To find the biaxial strain in the (0001) plane at which Sn3Te2Se (P-3m1) attains a volume per atom of 29.35 Å³, within 0.02 Å³, we performed a series of PET-OMAD-S calculations with UPET 0.3.1. Since runs are possible only at -2.25, -1.5, -0.75 and 0 %, the answer is restricted to these values.

The first calculation, at −1.5 %, gives 29.02 Å³.

It is known that stretching a crystal usually gives it more volume. As the current result was too low, this pointed to −0.75 % as the next setting, and the run there gave 29.18 Å³.

Drawing a straight line through the last two points suggests that the target is reached at roughly +0.05 %. At the nearest available setting, 0 %, the calculation yields 29.34 Å³.

This is close enough to the target of 29.35 Å³ to fall within the tolerance, which ended the search.